Calculations with MACE-MPA-0 in MACE 0.3.16 were used to find the strain along [100] under uniaxial stress at which LiPN2 (I-42d) has a mean nearest-neighbour distance of 1.7693 Å, within 0.0006 Å. No runs can be made at settings other than -1, 0, +1 and +2 %.

The search was started at 0 %, where 1.7675 Å was obtained. The run so far gave a value that is too low, and stretching a crystal usually moves its atoms apart. This points towards +2 %, which was run next and gave 1.7740 Å. A straight line through the last two runs reaches the target at about +0.6 %. The nearest available setting, +1 %, was run next and gave 1.7707 Å. Neither 0 % nor +1 % gives a result within the tolerance, although the target of 1.7693 Å lies between their results and no available setting lies between them. The closest value, 1.7707 Å, was obtained with +1 %. The target would be reached at about +0.6 % on a straight line between the two.